Goal: a density of 4.541 g/cm³, within 0.100 g/cm³, among 10 crystals that contain oxygen. Candidates are run singly with PBEsol in VASP 6.6.1. Candidates and their mean atomic mass, known beforehand:

| candidate | structure | mean atomic mass (u) |
|---|---|---|
| In3IO4 | P4/mmm | 66.9 |
| Ca2TiMoO6 | P4/mmm | 32.0 |
| Sr3PbO4 | Pm-3m | 66.8 |
| ZnCuH4S2O10 | P-1 | 19.8 |
| Gd2SO2 | I4/mmm | 75.7 |
| BaWO4 | I4_1/amd | 64.2 |
| BaCaTi2O6 | P4/mmm | 36.9 |
| Ni2SeO | P4/mmm | 53.1 |
| ZnFeO2 | C2/m | 38.3 |
| SnSiO4 | Pnc2 | 35.1 |

Earlier results for crystals that contain oxygen show that those with a higher mean atomic mass mostly have a higher density. This guides the choice of the next candidate.

The first candidate is Sr3PbO4, with a density of 6.524 g/cm³. BaCaTi2O6 follows, chosen for its lower mean atomic mass of 36.9 u. Result: 5.109 g/cm³. A straight-line estimate gives a mean atomic mass of about 24.9 u. Of the remaining candidates, ZnCuH4S2O10 at 19.8 u is nearest. Result: 3.338 g/cm³. Linear estimate: mean atomic mass near 31.4 u. The nearest remaining candidate, Ca2TiMoO6 at 32.0 u, gives 4.547 g/cm³. That meets the target within the tolerance. This crystal is the one sought, and the search ends here.